The aim was to find, among 11 films that contain aluminium, one whose work function is 3.430 eV to within 0.050 eV, calculating candidates one after another with PBE in VASP. The mean nearest-neighbour distance of every candidate is available from earlier calculations and is collected here.

```
candidate        crystal structure                     film  mean nearest-neighbour distance (Å)
MgAl2(100)                    Cmcm                    6.2 Å                               2.8777
LaMgAlAu(110)                F-43m                    7.6 Å                               2.9657
AlPt(001)                        –  10 Å, Al at the surface                               2.5589
AlCu(11-20)                   R-3m                    9.7 Å                               2.5648
TaAlSiC(11-20)                 R3m                    6.1 Å                               2.1282
Al2Ag3Sn(11-20)                  –   9 Å, Sn at the surface                               2.7572
Sc2Al(11-20)              P6_3/mmc                    4.9 Å                               2.9202
Al2NiPt(100)                Pmn2_1                    4.1 Å                               2.4874
AlCuSn(110)                      –   8 Å, Sn at the surface                               2.5078
Al2Si(10-10)             CdI2 type                   12.3 Å                               2.6879
AlAs(001)                        –   8 Å, Al at the surface                               2.5965
```

In earlier results for films that contain aluminium, the work function was mostly smaller where the mean nearest-neighbour distance was larger. The search uses this as a guide.

Starting with Al2Ag3Sn(11-20), we obtain 4.006 eV. Since the result is too high, we chose Sc2Al(11-20), whose mean nearest-neighbour distance is larger at 2.9202 Å, and obtained 3.395 eV. The result falls within the tolerance, so this is the crystal the search was looking for.